This memo tracks a search: for ScGaSiGeO7 (P1), what biaxial strain in the (001) plane brings the mean nearest-neighbour distance to 1.743 Å within 0.001 Å? Each run uses PBEsol in the unnamed code. Keep in mind that the calculations can only be done at -3, -2, -1 and 0 %.

First up is -3 %, giving 1.731 Å. So far the result is too low. We know that stretching a crystal usually moves its atoms apart, so that points to -2 % as the next setting. It gives 1.737 Å.

The straight line through the two most recent runs hits the target around -1.0 %. At -1 %, the nearest available setting, we get 1.743 Å. That is inside the tolerance, so the search stops here after three runs.

The runs described above are gathered in the following table, listed in the order they were run.

```
strain (%),mean nearest-neighbour distance (Å)
-3,1.731
-2,1.737
-1,1.743
```